Among 9 crystals that contain praseodymium, we are looking for one with a density of states near the Fermi level of 1.87 states/eV per atom, within 0.10 states/eV per atom. We compute the density of states near the Fermi level for one crystal after another, using PBE in the unnamed plane-wave code. To guide the choice we have the mean atomic mass for all candidates, as listed here.

<table>
<tr><th>candidate</th><th>structure</th><th>mean atomic mass (u)</th></tr>
<tr><td>Pr2ZrCoO6</td><td>Fm-3m</td><td>52.80</td></tr>
<tr><td>LaPrV2O6</td><td>P4/mmm</td><td>47.77</td></tr>
<tr><td>Pr3ZnC</td><td>Pm-3m</td><td>100.02</td></tr>
<tr><td>Pr2O3</td><td>P-3m1</td><td>65.96</td></tr>
<tr><td>Pr3AlC</td><td>Pm-3m</td><td>92.34</td></tr>
<tr><td>Pr3GaC</td><td>Pm-3m</td><td>100.89</td></tr>
<tr><td>Pr3InC</td><td>Pm-3m</td><td>109.91</td></tr>
<tr><td>Pr3CdC</td><td>Pm-3m</td><td>109.43</td></tr>
<tr><td>PrNi2Sb2</td><td>I4/mmm</td><td>100.36</td></tr>
</table>

Among crystals that contain praseodymium, earlier results show that a higher mean atomic mass mostly comes with a higher density of states near the Fermi level. This guides which candidate we try next. We start with Pr3InC, and its density of states near the Fermi level comes out as 3.95 states/eV per atom. The result exceeds the target, so a lower mean atomic mass is needed. Pr2O3 has 65.96 u and gives 1.85 states/eV per atom. That settles it: this is the crystal we were looking for, found after two runs.